Search over 10 crystals that contain osmium for a maximum zone-centre phonon frequency without LO shift of 361.7 cm⁻¹, within 10.0 cm⁻¹. Method: LDA. Program: VASP 6.6.1. One candidate per run. Volume per atom for each candidate, from earlier calculations:

| candidate | structure | volume per atom (Å³) |
|---|---|---|
| Os2P2NCl | Pc | 13.6 |
| OsPb | P2_13 | 18.5 |
| VAlOs2 | Heusler | 13.2 |
| NbAlOs2 | Heusler | 14.6 |
| OsB2 | P6_3/mmc | 8.9 |
| OsGe | P2_13 | 14.5 |
| OsSi | P2_13 | 13.3 |
| TaAlOs2 | Heusler | 14.5 |
| AlOs2Mo | Heusler | 14.0 |
| OsSi | CsCl type | 12.6 |

For crystals that contain osmium, earlier results indicate that the maximum zone-centre phonon frequency without LO shift is mostly lower where the volume per atom is larger. The search uses this to decide which candidate to try.

The first candidate is OsPb. Its maximum zone-centre phonon frequency without LO shift is 178.9 cm⁻¹. Too low. Next is a crystal with a smaller volume per atom, NbAlOs2 at 14.6 Å³. Result: 308.6 cm⁻¹. Linear estimate: a volume per atom of about 13.0 Å³. Nearest remaining candidate: VAlOs2, with 13.2 Å³. Result: 357.4 cm⁻¹. This crystal meets the target. Done.